At what biaxial strain in the (0001) plane does TaWSe3S (P3m1) attain a density of 8.608 g/cm³, to within 0.020 g/cm³? Calculations with PBE+D3(BJ) in VASP are used to answer this. Calculations are available only at the following settings: -0.75, 0, +0.75 and +1.5 %.

At 0 %, the initial calculation yields 8.793 g/cm³. So far the value is too high. It is known that stretching a crystal usually lowers its density. The search therefore moves to +1.5 %, and the result is 8.565 g/cm³. With the target bracketed by the runs at 0 % and +1.5 %, the calculation is repeated at +0.75 %, which lies in between, and gives 8.675 g/cm³. Although 8.608 g/cm³ lies between the results for +0.75 % and +1.5 %, which are adjacent among the available settings, neither result falls within the tolerance. Of the two, +1.5 % comes closest, with 8.565 g/cm³. Interpolating linearly gives an estimate of about +1.21 %.